Of 8 single layers that contain selenium, one is sought whose electron affinity comes to 5.4 eV, within 0.1 eV. Each candidate is calculated in turn with PBE in GPAW. The crystal structures were relaxed with r2SCAN beforehand.

From earlier calculations, the candidates have the following values of band gap:

```
candidate     band gap (eV)
ZrSn2Se6                0.3
VReSe4                  1.0
WMoSeS3                 1.6
Bi2Sb4Te3Se6            0.7
In2Sb4Te3Se6            0.3
Al4Se3S                 2.0
Al6Se5S                 2.0
ZrSn2Se5S               0.4
```

The search is guided by a trend seen in earlier results for single layers that contain selenium: where the band gap is larger, the electron affinity is mostly smaller. First comes Al4Se3S. Its electron affinity is 3.9 eV. This is too low, so the next candidate has a smaller band gap: ZrSn2Se5S, at 0.4 eV. It gives 5.5 eV. This crystal meets the target of 5.4 eV within the tolerance and is the one that was looked for.